Target: a volume per atom of 16.337 Å³ (tolerance 0.070 Å³) for Ag (bcc), to be reached by adjusting the pressure. Method rSCAN, code GPAW. The available settings are 0, 2.5, 5, 7.5 and 10 GPa, and runs at any other setting are not possible.

The search begins at 0 GPa, which gives 17.409 Å³. Pressure lowers the volume per atom. With the value too high, 5 GPa is the next setting, and it yields 16.671 Å³. From the last two runs, a linear estimate gives roughly 7.3 GPa. The closest setting that can be used is 7.5 GPa. It yields 16.368 Å³. That meets the target of 16.337 Å³. Search complete.